**Finding the biaxial strain in the (110) plane that gives NaCl (rock salt) a chosen minimum direct gap**

Let's find the biaxial strain in the (110) plane at which the minimum direct gap of NaCl (rock salt) hits 6.199 eV, within 0.010 eV. We use GPAW with HSE06@PBE for each run. Before any of this, the structures had already been relaxed with PBE. Keep in mind that runs are possible only at -1.2, 0, +1.2 and +2.4 %, and at no other setting.

Starting at 0 %, we get 6.298 eV. The result is too high, and we need a second point to know which way to move. At −1.2 % we get 6.316 eV. We moved away from the target there. So the next run is on the other side, at +1.2 %, and gives 6.200 eV. This result is close enough to the target of 6.199 eV, which ends the search.

For reference, the table collects all of those runs in sequence.

| strain (%) | minimum direct gap (eV) |
|---|---|
| 0 | 6.298 |
| −1.2 | 6.316 |
| 1.2 | 6.200 |